Problem: at which thickness of a film with (110) faces does the minimum direct gap of AgGaS2 (I-42d) reach 2.721 eV, to within 0.060 eV? We answer this with PBEsol calculations in Quantum ESPRESSO 7.5. Keep in mind that calculations are available only at 4, 8, 12 and 16 Å, so the answer has to be one of these settings.

The first run, at 8 Å, gives 1.787 eV.

This is too low, and one run does not tell us which way to go. A second run at 12 Å gives 1.602 eV.

The last step went the wrong way, so we try 4 Å, on the other side. This gives 2.710 eV.

That is close enough to the target of 2.721 eV, and the search ends after three runs.